## Tuning the density of Ge5SnN8 (Pm) by share of Ge replaced by Si

At what share of Ge replaced by Si does Ge5SnN8 (Pm) have a density of 4.09 g/cm³, within 0.07 g/cm³? PBEsol runs in VASP are used to find out. Runs are possible only at 0, 40, 60, 80 and 100 %.

The first run, at 100 %, gives 3.88 g/cm³.

Run one took an extreme setting and fell short. Settings on one side are all that is left. Trying 80 % gives 4.22 g/cm³.

No setting hits the target. 80 % and 100 % are neighbours, and 4.09 g/cm³ lies between their results, but neither result is within the tolerance. Closest is 80 %, with 4.22 g/cm³. A straight line between the two reaches 4.09 g/cm³ at about 88 %.